Using SIESTA at the PBE+D3 level, we search for the strain along [11-20] under uniaxial stress that brings the volume per atom of MgHgS2 (R3m) to 24.23 Å³ within 0.01 Å³. We considered exclusively the values -2.4, -1.6, -0.8 and 0 %.

The first run, at 0 %, gives 24.38 Å³.

Because stretching a crystal usually gives it more volume, a result that is too high points to −0.8 % as the next setting. This run gives 24.33 Å³.

Next comes −2.4 %, the setting closest to the linear estimate of about −2.40 %. It gives 24.23 Å³.

Since this matches the target of 24.23 Å³ within the tolerance, no further runs are needed.